This section describes a search for the strain along [1-100] under uniaxial stress at which the calculated uniaxial stress of HfMoN2 (P-6m2) equals -1.868 GPa within 0.300 GPa. All runs used PET-OMat-S as implemented in UPET 0.3.1. Runs are available at -1.6, -0.8, +0.8 and +1.6 % and at no other settings.

The first run, at -1.6 %, gives -2.569 GPa. Given that more stretching needs more tensile stress, and that the value found so far is too low, the search continues at -0.8 %. The result there is -1.201 GPa. Although the target of -1.868 GPa is bracketed by the results for the adjacent settings -1.6 % and -0.8 %, both lie outside the tolerance. Of the two, -0.8 % gives the closer value, -1.201 GPa. Linear interpolation suggests that the target would be reached at roughly -1.19 %.